## Screening crystals of space group R3m for a target band gap

Among 15 crystals of space group R3m, I looked for one with a band gap of 4.50 eV within 0.20 eV, calculating the band gap with LDA in GPAW for one candidate at a time.

The table below gives the known mean atomic mass of every candidate.

| candidate | mean atomic mass (u) |
|---|---|
| NaCNO | 16 |
| CdZnS2 | 60 |
| WTeSe | 130 |
| CdPbSeS | 108 |
| InSbTeSe2 | 104 |
| GaInP2 | 62 |
| Si6SnPb | 62 |
| AlInSbN | 69 |
| ZnHgTeSe | 118 |
| CdCu2O4 | 43 |
| BeCdSeS | 58 |
| In2CS | 68 |
| Si3GeO8 | 24 |
| Mg2PBr | 40 |
| Al2AsP | 40 |

For crystals of space group R3m, previous results indicate that the band gap is mostly smaller when the mean atomic mass is higher. This guided my selection.

The search opened with InSbTeSe2, which yielded 0.18 eV. This is too low, so I turned to a crystal with a lower mean atomic mass: Si3GeO8, whose mean atomic mass is 24 u. It gave 4.60 eV. With this result inside the tolerance, I identified this crystal as the one sought.